This section determines the biaxial strain in the (0001) plane at which Hf5SnN8 (R-3m) attains a minimum direct gap of 1.641 eV, within 0.010 eV, using PBE calculations carried out in VASP. Calculations are available at -3, -2, -1 and 0 % and at no other settings.

A first calculation is made at -3 % and returns 1.379 eV. Too low a value from the first run, made at the end of the available range, leaves only one direction open. The next run therefore uses -1 % and gives 1.567 eV. Drawing a straight line through the two latest points, one expects the target at roughly -0.2 %. At 0 %, the nearest setting available, the calculation gives 1.638 eV. The target of 1.641 eV is thereby met within the tolerance, after three runs in all.

Gathered here, in the order of their execution, are all the runs described in this section.

```
strain (%)  minimum direct gap (eV)
-3                            1.379
-1                            1.567
0                             1.638
```